# The work function across films that contain nickel: a search for one value

Our goal is a work function of 5.062 eV, within 0.060 eV, among 13 films that contain nickel. We compute the work function of one candidate after another with r2SCAN in VASP 6.6.1.

Previous calculations supply the mean nearest-neighbour distance for all candidates, which the table shows.

```
candidate        crystal structure    film  mean nearest-neighbour distance (Å)
GaNiIrBi(100)               Pmn2_1   5.9 Å                                 2.50
NiSbS(001)                   P2_13   5.9 Å                                 2.34
TiNiSi4(101)                P4/mmm   6.3 Å                                 2.35
Co2NiSi6(11-20)              P-3m1   7.5 Å                                 2.29
La2InNi2(100)               P4/mbm  11.3 Å                                 2.69
HfNi2Sb(10-10)            P6_3/mmc  10.8 Å                                 2.48
ZrAlNi(10-10)                P-62m   5.9 Å                                 2.52
NiPdGe2(010)                Pmc2_1  12.0 Å                                 2.40
NiGe(100)                     Pnma  10.6 Å                                 2.34
NiRu(110)                   P4/mmm   7.3 Å                                 2.48
NiCu6(100)                    C2/m   4.1 Å                                 2.44
TiNiGe2(100)                Pmn2_1   5.8 Å                                 2.48
LaNi2Ge2(100)               I4/mmm   4.2 Å                                 2.41
```

The choice follows a trend seen in earlier results for films that contain nickel. Those with a larger mean nearest-neighbour distance mostly have a smaller work function.

1. We begin the search with TiNiSi4(101) and obtain 4.998 eV.
2. Since the value lies below the target, we move to a smaller mean nearest-neighbour distance and take NiSbS(001), at 2.34 Å. It yields 4.686 eV.
3. The value for NiSbS(001) departs from the target, against expectation. We keep in mind that the mean nearest-neighbour distance is only a guide, and go on. Since the value lies below the target, we move to a smaller mean nearest-neighbour distance and take Co2NiSi6(11-20), at 2.29 Å. It yields 5.094 eV.

The result lies within the tolerance of the target, which makes this the crystal we seek.